Which of the 14 films with (11-20) faces has an ionisation energy of 4.621 eV, within 0.060 eV, is found by calculating candidates in turn with PBE in CP2K 2026.2. The structures used here are those relaxed with PBEsol.

Previous calculations provide the band gap of all candidates. They are collected in the following table.

```
candidate	crystal structure	film	band gap (eV)
In2AsP(11-20)	R3m	4.2 Å	1.68
ZnSe(11-20)	wurtzite	7.9 Å	2.21
Al3As2P(11-20)	P3m1	7.9 Å	1.21
SnPbTeSe(11-20)	R3m	4.4 Å	1.11
Al3Ga2Sb2As3(11-20)	R3m	8.3 Å	0.84
Na2TaNbO6(11-20)	R-3	5.5 Å	3.48
AlGaIn2O6(11-20)	R-3	7.9 Å	1.38
LiCrPBr(11-20)	P3m1	5.3 Å	0.36
GaAlAs2(11-20)	R3m	16.1 Å	0.93
Al3AsN2(11-20)	P3m1	4.9 Å	0.44
Zn3SeS2(11-20)	P3m1	7.7 Å	2.32
ScAlGaN3(11-20)	P3m1	4.8 Å	1.40
Ge2TeSe(11-20)	R3m	4.0 Å	0.63
Al2GaInSb4(11-20)	R3m	11.0 Å	0.53
```

Among films with (11-20) faces, a larger band gap has mostly gone with a higher ionisation energy in earlier results. The search uses this as a guide.

The search begins with GaAlAs2(11-20), which gives 5.131 eV.

Too high. Next is a crystal with a smaller band gap, namely Al3AsN2(11-20) (0.44 eV), which gives 4.522 eV.

Fitting a straight line to the last two results gives a band gap of roughly 0.52 eV. Of those left, Al2GaInSb4(11-20) (0.53 eV) is nearest, and its value is 4.672 eV.

This is the crystal that was looked for. The search took three runs.